I want to find the biaxial strain in the (0001) plane at which Si3GeSn (R3m) has a density of 3.66 g/cm³, within 0.01 g/cm³. For this I use GFN1-xTB in tblite 0.8.0. The runs I have available cover -1, 0, +1 and +2 % and nothing in between.

The first run, at 0 %, gives 3.76 g/cm³.

The value so far is too high. Since stretching a crystal usually lowers its density, I move to +2 %, which gives 3.66 g/cm³. This is near enough to 3.66 g/cm³, and the search is finished.